I am searching 10 crystals of three elements for a minimum direct gap of 5.683 eV, within 0.100 eV, calculating one candidate at a time with rSCAN in GPAW. The structures are not relaxed at this level. I took them from an LDA relaxation done beforehand.

Known beforehand for all candidates: the mean atomic mass, as follows.

```json
[
  {"candidate": "Mg3TeS2", "structure": "P3m1", "mean atomic mass (u)": 44.11},
  {"candidate": "Cd3TeS2", "structure": "P3m1", "mean atomic mass (u)": 88.16},
  {"candidate": "GaInN2", "structure": "P3m1", "mean atomic mass (u)": 53.14},
  {"candidate": "TiGe3C4", "structure": "P3m1", "mean atomic mass (u)": 39.23},
  {"candidate": "K2PtBr6", "structure": "Fm-3m", "mean atomic mass (u)": 83.63},
  {"candidate": "TaVO5", "structure": "Pm", "mean atomic mass (u)": 44.56},
  {"candidate": "ScTaO4", "structure": "P-4m2", "mean atomic mass (u)": 48.32},
  {"candidate": "GaPO4", "structure": "P3_121", "mean atomic mass (u)": 27.45},
  {"candidate": "YInN2", "structure": "P3m1", "mean atomic mass (u)": 57.94},
  {"candidate": "Ga3Sb2As", "structure": "I-4m2", "mean atomic mass (u)": 87.94}
]
```

For crystals of three elements, earlier results suggest that when the mean atomic mass is higher, the minimum direct gap is mostly smaller. That guides my next pick. First run: ScTaO4, with a minimum direct gap of 3.487 eV. Below target. Next candidate: GaPO4, mean atomic mass 27.45 u, which is lower. It gives 5.639 eV. Close enough to 5.683 eV. This is the one.